### Matching a wanted mean nearest-neighbour distance within crystals that contain tin

Which of 13 crystals that contain tin has a mean nearest-neighbour distance of 2.083 Å, within 0.030 Å? The mean nearest-neighbour distance is calculated with rVV10 in the unnamed code, one candidate at a time.

For all candidates, the mean atomic mass is known in advance. It is given below.

```
candidate   structure  mean atomic mass (u)
AlSnTe3         P-31m                 105.7
ZrSn3Se8        P-3m1                  89.9
HfSiSnC           R3m                  84.3
GeSn3O4            Cm                  61.6
Si3Ge2SnC2       P3m1                  46.5
Ba2ZrSnO6       Fm-3m                  58.1
SnPbCl6          Pmma                  67.3
Cd3Sn5O8           Cm                  66.2
GeSnS3         P2_1/c                  57.5
ScNbSn2F6        Amm2                  48.9
GeSnSb4Se8       R-3m                  93.6
MgGe2SnO4        P4mm                  44.0
MgSnS2         P4/mmm                  51.8
```

Among crystals that contain tin, earlier results link a higher mean atomic mass to a larger mean nearest-neighbour distance in most cases. This guides the search.

1. First comes MgSnS2. Its result is 2.810 Å.
2. Too high. The next candidate should have a lower mean atomic mass. MgGe2SnO4, at 44.0 u, gives 2.089 Å.

This meets the target of 2.083 Å, so the search ends here.